**B2PN (C2/m): adjusting pressure to reach a prescribed band gap**

The aim is to find the pressure at which the band gap of B2PN (C2/m) reaches 0.470 eV, within 0.020 eV. This is determined by a series of r2SCAN calculations in VASP 6.6.1. All structures were first relaxed using PBE+D3(BJ), and the present calculations were performed on these relaxed structures. Within this study, a crystal can be evaluated at 0, 0.5, 1 and 1.5 GPa only.

Starting at 0 GPa, one obtains 0.603 eV. The initial calculation was made at an extreme setting and produced a value above the target. This leaves only settings on one side, and the search proceeds to 0.5 GPa, for which the result is 0.464 eV. With this result inside the tolerance, the search is complete after two runs. An interpolation between runs places the exact value of 0.470 eV at approximately 0.478 GPa.